We searched for the pressure that brought the lattice parameter c of Sc2ZnSnO6 (P-6m2) to 11.82 Å, within 0.01 Å, using rigid-ion Morse calculations performed with LAMMPS. The grid of settings comprised 0, 2, 4 and 8 GPa only.

The search began at 0 GPa, where the value was 11.89 Å. The value obtained so far was too high. Since pressure usually shortens the lattice parameters, the next run used 4 GPa, which gave 11.76 Å. A linear estimate from the last two runs placed the target near 2.2 GPa, so the next run was made at 2 GPa, the closest available setting. It gave 11.82 Å. This agreed with the target of 11.82 Å within the tolerance, and no more runs were needed after three runs.

Each calculation reported in this section appears in the table below, in the order in which it was run.

```json
[
  {"pressure (GPa)": 0, "c (Å)": 11.89},
  {"pressure (GPa)": 4, "c (Å)": 11.76},
  {"pressure (GPa)": 2, "c (Å)": 11.82}
]
```